Using PBE+D3(BJ) in VASP, the biaxial strain in the (010) plane is varied until the volume per atom of TaWMo2Se8 (Pmm2) lies within 0.1 Å³ of 20.8 Å³. Only the settings -2.4, -1.2, 0, +1.2 and +2.4 % were available for the runs.

The first run, at 0 %, gives 20.1 Å³. It is known that stretching a crystal usually gives it more volume. With the current value too low, this points to +1.2 %, and the result there is 20.5 Å³. Drawing a straight line through the last two results puts the target at about +2.1 %. Of the available settings, +2.4 % is nearest, and it gives 20.9 Å³. This meets the target of 20.8 Å³: at +2.4 %, the value is 20.9 Å³, after three runs.